HSE06 calculations in the unnamed code are used to find, among 9 crystals of two elements, one with a minimum direct gap of 4.8 eV. A result within 0.1 eV counts as a match. Candidates are calculated one by one. Structures were relaxed beforehand with r2SCAN. For all candidates, the mean atomic mass is known in advance. It is listed here.

| candidate | mean atomic mass (u) |
|---|---|
| MgO2 (Pa-3) | 18.77 |
| SrO2 (Cmcm) | 39.87 |
| SnO2 (Pbcn) | 50.24 |
| ZnS (R3m) | 48.72 |
| BeO (rock salt) | 12.51 |
| HfO2 (P2_1/c) | 70.16 |
| GeO2 (rutile) | 34.88 |
| Nb2O5 (Pbam) | 37.97 |
| In2O3 (R3m) | 55.53 |

Earlier results for crystals of two elements show that a higher mean atomic mass mostly goes with a smaller minimum direct gap. This guides the choice of candidates.

The first run is for SnO2. Its minimum direct gap is 3.1 eV. Too low. SrO2 is chosen next for its lower mean atomic mass of 39.87 u. The result is 4.8 eV. The search ends with this crystal, after two runs. Its result is within the tolerance.